This search looks for a crystal among 8 crystals that contain gallium whose minimum direct gap comes to 0.7 eV, to within 0.1 eV. Each is calculated in turn with WC in ABINIT 10.8.3. The crystal structures used here had been relaxed with r2SCAN.

Available beforehand: mean atomic mass for every candidate.

```
candidate   structure  mean atomic mass (u)
Be2GaCuS4       I-42m                  34.9
AlGa2In3P6         Pm                  58.1
Al2GaAs3        I-4m2                  58.1
GaP              R-3m                  50.3
Al2GaSb3        I-4m2                  81.5
GaAl3N4         P-43m                  25.8
LuGaO3           C2/m                  58.5
Al2GaP3         I-4m2                  36.1
```

Earlier results for crystals that contain gallium show that a higher mean atomic mass mostly comes with a smaller minimum direct gap. This guides the choice of candidate.

Al2GaP3 is run first and gives 1.7 eV.

This is too high, so a crystal with a higher mean atomic mass comes next: GaP, whose mean atomic mass is 50.3 u. It gives 1.1 eV.

From a linear estimate, the target lies at a mean atomic mass of about 59.8 u. LuGaO3 has 58.5 u and yields 3.1 eV.

LuGaO3 goes the wrong way. Mean atomic mass alone does not decide the outcome. Result too high. Next candidate Al2GaSb3, mean atomic mass 81.5 u, higher than before. Result 0.6 eV.

This crystal is the one the search was looking for.